Calculations with PBE in Quantum ESPRESSO 7.5 are used to determine the biaxial strain in the (0001) plane at which Si3N4 (P6_3/m) has a band gap of 4.15 eV, within 0.02 eV. Before these calculations, all structures had been relaxed using PBEsol. Calculations are available only at -1, -0.5, 0, +0.5 and +1 %, so the question can be answered only for these settings.

Starting at 0 %, the calculation returns 4.32 eV. Too high a value after one run leaves the direction open, so −1 % is tried next and gives 4.14 eV. Since the target of 4.15 eV is met within the tolerance, the search stops here.